Searching crystals that contain scandium for a target effective hole mass

The task is to find, among 11 crystals that contain scandium, a crystal with an effective hole mass of 0.90 mₑ, to within 0.02 mₑ. Each candidate is calculated separately with PBEsol in SIESTA 5.4.2.

Earlier calculations give the band gap for every candidate. These values are collected in the following table.

| candidate | structure | band gap (eV) |
|---|---|---|
| ScInN2 | Fd-3m | 1.6 |
| Y2ScAlO6 | R-3 | 4.4 |
| YSc2Ga2N5 | R3m | 0.8 |
| YScAlN3 | C2/c | 0.4 |
| ScTaPb2O6 | Amm2 | 2.6 |
| LuScO3 | P2_1/m | 3.8 |
| LuScAl2O6 | P-6m2 | 2.6 |
| Sc4In3N7 | R3m | 0.8 |
| LuY2ScO6 | P-6m2 | 3.0 |
| ScAl2N3 | Cm | 2.6 |
| LaScAl2O6 | Fm-3m | 1.8 |

Among crystals that contain scandium, a larger band gap has mostly gone with a larger effective hole mass in earlier results. The search uses this to choose candidates.

First we calculate ScTaPb2O6: the effective hole mass is 0.54 mₑ.

Since the value is below the target, the next choice is Y2ScAlO6, whose band gap is larger at 4.4 eV. The result is 0.97 mₑ.

Drawing a straight line through the last two results gives a band gap of about 4.1 eV for the target. Next, then, is LuScO3 (3.8 eV), with 0.91 mₑ.

This is the crystal the search was looking for.